This section describes a search among 12 crystals that contain copper for a formation energy of -0.3484 eV/atom (tolerance 0.0500 eV/atom). Candidates were calculated sequentially with SevenNet-l3i5 in SevenNet.

The table below lists the candidates together with their mean atomic mass, which is known in advance.

```
candidate,structure,mean atomic mass (u)
SrCu2Sb2,P-3m1,91.6
Li2Al3CuO6,C2/m,21.2
Mg3CuS4,P-6m2,33.1
Co3Cu3Sn2,R-3m,75.6
InCuAg2,Pmm2,98.5
Cu8Sb3As,P4mm,79.0
TiAlCuPt,P4mm,83.4
CuBi2O6,P4_2/mnm,64.2
GaCu6Ge,Pmm2,65.5
Ba2CuS3,P-6,72.4
NiCuAgPt,Pmmm,106.3
GaCuO2,Cmmm,41.3
```

Previous results for crystals that contain copper show a general tendency for the formation energy to be higher when the mean atomic mass is higher, and candidates were chosen with this in mind. The first calculation, for TiAlCuPt, yields a formation energy of -0.5977 eV/atom. The value lies below the target. The next candidate, SrCu2Sb2, has a higher mean atomic mass of 91.6 u and yields -0.3181 eV/atom. This crystal is therefore the one sought, and the search ends here.